One at a time, 16 crystals of space group C2/m that contain oxygen are calculated with PBEsol in the unnamed code until one gives a band gap of 2.87 eV within 0.10 eV.

Earlier calculations give the formation energy of each candidate, as listed below.

```
candidate	formation energy (eV/atom)
LaGaO3	-2.6754
YGaO3	-2.7801
Li2GaInO4	-1.8869
Na2Cu2TeO6	-1.1372
Mg4ZnO5	-2.4903
AlInCu2O4	-1.5792
SrCa4O5	-2.9794
Li5In3O4	-1.1409
Li4NbAu3O8	-1.2635
EuGaO3	-2.4389
BiFeO3	-1.2185
SiSn3O8	-1.9293
Ca3V2O8	-2.8928
Ca2Mn3O8	-2.2739
Zn2AlGa2InO8	-1.9614
Sr2Nb2O7	-2.9415
```

Within crystals of space group C2/m that contain oxygen, previous results link a higher formation energy mostly to a smaller band gap. The next candidate is chosen with this in mind.

Starting with Ca2Mn3O8 yields 0.84 eV. A lower formation energy is needed, and SrCa4O5 (−2.9794 eV/atom) is calculated next, returning 3.44 eV. Following a straight line through the last two results points to a formation energy of roughly −2.8247 eV/atom. The nearest candidate, YGaO3 with −2.7801 eV/atom, gives 2.87 eV. Matching the target of 2.87 eV, this crystal is the one sought, found after three runs.